I looked for a crystal among 13 crystals of space group P2_1/c with a minimum direct gap of 1.988 eV, give or take 0.100 eV. Each candidate was calculated in turn with HSE06@PBE in GPAW. Structure relaxation was done earlier with r2SCAN+D3(BJ), and I kept those structures here. The table below lists the mean atomic mass of each candidate, which was already known.

```
candidate  mean atomic mass (u)
Se                           79
SbTeI                       125
InI3                        124
SnBr4                        88
AuCl3                        76
Te3Cl2                       91
AsS                          53
SiBr4                        70
AuTeI                       150
S3Cl2                        33
Se3Cl2                       62
GeBr4                        78
TeH3CCl3                     31
```

I chose the next candidate using a trend from earlier results for crystals of space group P2_1/c: where the mean atomic mass is higher, the minimum direct gap is mostly smaller.

For TeH3CCl3, the first one I calculated, the minimum direct gap is 4.132 eV. To bring the value down I chose Te3Cl2, with a higher mean atomic mass (91 u). It gives 1.889 eV. This is the crystal I was looking for, so the search ends here.